# Selecting from crystals of two elements by effective electron mass

There are 13 crystals of two elements to choose from. The aim is an effective electron mass of 0.375 mₑ, within 0.030 mₑ. Candidates are calculated one after the other with PBE in CP2K 2026.2. A prior relaxation with r2SCAN provided the crystal structures.

Each candidate's minimum direct gap is available from earlier calculations. These values appear in the table that follows.

```
candidate,minimum direct gap (eV)
TiO2 (fluorite),1.838
TiO2 (Fd-3m),3.304
HfO2 (P2_1/c),4.247
MgS (P6_3mc),3.303
CdS (P6_3mc),1.093
ZrO2 (fluorite),3.872
Ga2O3 (C2/m),2.332
GeO2 (P6_222),3.412
HfO2 (fluorite),4.028
SiO2 (Pccn),5.702
GeO2 (Fd-3m),2.899
SnO2 (Pccn),0.533
Sn3N4 (I-43d),0.419
```

Among crystals of two elements, a larger minimum direct gap mostly goes with a larger effective electron mass. We use this to guide the search.

1. The search starts with MgS, which gives 0.250 mₑ.
2. The value is too low. A larger minimum direct gap is called for, so ZrO2 comes next (3.872 eV). The result is 0.792 mₑ.
3. On a linear estimate, the target corresponds to a minimum direct gap of about 3.434 eV. The nearest remaining candidate is GeO2 (P6_222), with a minimum direct gap of 3.412 eV. It yields 0.386 mₑ.

The result matches the target of 0.375 mₑ. This crystal is the one sought.